The task is to pick out, from 10 crystals of three elements, a crystal whose density is 8.2 g/cm³ within 0.2 g/cm³. Candidates are run one after another with CHGNet 0.3.0 in the chgnet package.

Candidates with their known mean atomic mass:

```
candidate,mean atomic mass (u)
HfTiO2 (P321),64.6
TiNbN2 (P4/mmm),42.2
Fe7Co4Ni3 (P4/mmm),57.3
YZnIn (Imma),89.7
Li8VO6 (R-3),13.5
TaAlO4 (I4_1md),45.3
MgZnO2 (R-3m),30.4
VWO5 (I4mm),45.0
Sc2InN3 (P-3m1),41.1
AlIn3N4 (Pm),53.4
```

Past results for crystals of three elements: where the mean atomic mass is higher, the density is mostly higher too. Choosing candidates on that basis.

1. The first crystal calculated is HfTiO2, giving 9.1 g/cm³.
2. Too high, so next a crystal with a lower mean atomic mass: AlIn3N4 (mean atomic mass 53.4 u), which gives 6.1 g/cm³.
3. The last two results, joined by a straight line, meet the target at a mean atomic mass of about 61.2 u. Of the remaining crystals, Fe7Co4Ni3 (57.3 u) is closest. It gives 8.3 g/cm³.

This crystal meets the target of 8.2 g/cm³. Search ended after three runs.